Calculations with GFN1-xTB in tblite are used to find the biaxial strain in the (100) plane for which W4Se5S3 (Cm) attains an effective hole mass of 0.76 mₑ, to within 0.01 mₑ. The settings considered here are restricted to -0.75, 0, +0.75 and +1.5 %.

A first calculation at 0 % gives 0.72 mₑ.
Since the value is too low and the direction of change is not yet known, a second calculation is carried out at -0.75 %, yielding 0.77 mₑ.
The target is thus reached within the tolerance, and the search was completed after two runs.